## Finding the biaxial strain in the (001) plane that gives Cu2WS4 (P-42m) the wanted density

For Cu2WS4 (P-42m), we search for the biaxial strain in the (001) plane that gives a density of 4.980 g/cm³, with a tolerance of 0.020 g/cm³. The calculations use PBE+D3(BJ) in the unnamed code. The available settings are -3, -1.5, 0, +1.5 and +3 %. Nothing in between can be computed.

The first setting is +1.5 %, which gives 4.873 g/cm³. It helps to remember that stretching a crystal usually lowers its density. Our value is too low, so −1.5 % is the next setting on the right side, and it gives 5.083 g/cm³. From the last two runs, a linear estimate puts the target at roughly 0.0 %. We run at 0 %, as close as we can get, and obtain 4.976 g/cm³. The result lies within the tolerance, which completes the search.

The table below lists every run described above, in the order in which it was made.

```json
[
  {"strain (%)": 1.5, "density (g/cm³)": 4.873},
  {"strain (%)": -1.5, "density (g/cm³)": 5.083},
  {"strain (%)": 0, "density (g/cm³)": 4.976}
]
```